The goal is a crystal with a band gap of 5.0 eV, within 0.1 eV. The candidates are 9 crystals of space group Cm. We compute them one after another with HSE06@PBE in GPAW 26.7.0. The geometries come from an earlier relaxation with PBE. The mean atomic mass is already known for every candidate, as listed below.

| candidate | mean atomic mass (u) |
|---|---|
| Al3Ga2InP6 | 43.4 |
| Cd5Te4Se | 115.1 |
| Mg2Cd3Te4S | 92.8 |
| SbAs3Te5Se | 106.3 |
| LaTa2AlS8 | 65.4 |
| MgCd5Te3Se2S | 96.6 |
| LuAl2GaO6 | 39.5 |
| Cd3Pb3Te3Se2S | 127.6 |
| AlGaIn4As2P4 | 69.1 |

In earlier results for crystals of space group Cm, a higher mean atomic mass usually accompanies a smaller band gap. Candidates are chosen with this in mind.

We compute Al3Ga2InP6 first and obtain 2.2 eV.

This falls short of the target. The next candidate has a lower mean atomic mass. We choose LuAl2GaO6, with 39.5 u, which yields 5.0 eV.

It matches 5.0 eV within the tolerance. The search ends after two runs.